Search for the share of Ge replaced by C that gives SiGe (zinc blende) a target volume per atom

At which share of Ge replaced by C does SiGe (zinc blende) have a volume per atom of 19.90 Å³? A deviation of up to 0.70 Å³ is accepted. The search uses PBEsol calculations run in GPAW. The set of accessible settings is limited to 0, 25, 50, 75 and 100 %.

A first run at 75 % gives 12.68 Å³. This value is too low. One run does not show which way to go. A second run is therefore made at 100 %. It gives 10.39 Å³. Turning around, the next run is at 50 %. The result is 15.00 Å³.

The last step went the right way but not far enough. The next run is at 25 %, further on. It gives 18.08 Å³. A linear estimate from the last two runs gives about 10 %. The closest setting available is 0 %. The run there gives 21.45 Å³. The settings 0 % and 25 % are neighbours in the range. The target of 19.90 Å³ lies between their results. Neither result is within the tolerance. The closer one is 0 %, with 21.45 Å³. A straight line between the two results reaches the target at about 11 %.